Here there are 11 crystals of three elements, and the goal is the one whose band gap comes to 2.68 eV, within 0.20 eV. Each candidate is calculated separately with r2SCAN, using the unnamed plane-wave code. The table below gives the mean atomic mass, which we already have for each candidate.

| candidate | structure | mean atomic mass (u) |
|---|---|---|
| NaSnI3 | cubic perovskite | 104.48 |
| BaCaS2 | R-3m | 60.38 |
| BaTiO3 | Cm | 46.64 |
| NaGeCl3 | cubic perovskite | 40.39 |
| Al2SbP | P-4m2 | 51.67 |
| Ag2BrCl | R-3m | 82.77 |
| LaCd3Co2 | P6/mmm | 99.00 |
| ZrBrN | Pmmn | 61.71 |
| NaCdBr3 | cubic perovskite | 75.02 |
| ScOF | P4/nmm | 26.65 |
| RbKF2 | R-3m | 40.64 |

What guides the choice is a trend in earlier results for crystals of three elements: where the mean atomic mass is higher, the band gap is mostly smaller. First up is ScOF, which gives 4.92 eV. We're above the target, so we pick Al2SbP, whose mean atomic mass of 51.67 u is higher. That gives 0.97 eV. The linear estimate from the last two results is a mean atomic mass of about 40.84 u. Of those left, RbKF2 is nearest, with 40.64 u, and it comes out at 6.65 eV. Drawing a straight line through the last two points, the target should sit near a mean atomic mass of 48.35 u. The closest remaining candidate is BaTiO3, at 46.64 u, which gives 2.59 eV. So this is the crystal we were looking for.